**Which biaxial strain in the (0001) plane gives Al4Se3S (P3m1) the wanted mean nearest-neighbour distance**

Goal: find the biaxial strain in the (0001) plane at which the mean nearest-neighbour distance of Al4Se3S (P3m1) reaches 2.4325 Å, within 0.0010 Å. Calculations with PBEsol+D3(BJ) in SIESTA are used to answer this. We can run at -0.8, 0, +0.8 and +1.6 %, with nothing in between.

First run at 0 %: 2.4161 Å. Current result is too low, and stretching a crystal usually moves its atoms apart. That points to +0.8 %, which comes out at 2.4242 Å.

The target should fall at about +1.62 %, going by a straight line through the last two runs. +1.6 % is the nearest available choice and gives 2.4324 Å. This meets the tolerance. Search finished.